Using LDA in SIESTA, the biaxial strain in the (001) plane was adjusted from run to run to bring the mean nearest-neighbour distance of Ga2In6Se5S3 (Pm) to 2.4861 Å, within 0.0010 Å. The available settings are limited to -2.4, -1.6, -0.8 and 0 %.

The first run, at -0.8 %, gives 2.5009 Å. The value so far is too high. Since stretching a crystal usually moves its atoms apart, the next run used -1.6 %, which gave 2.4938 Å. On a straight-line estimate the target falls at about -2.47 %, so the next run is at the nearest setting, -2.4 %. It gives 2.4868 Å. That lies close enough to 2.4861 Å, and the search stops after three runs.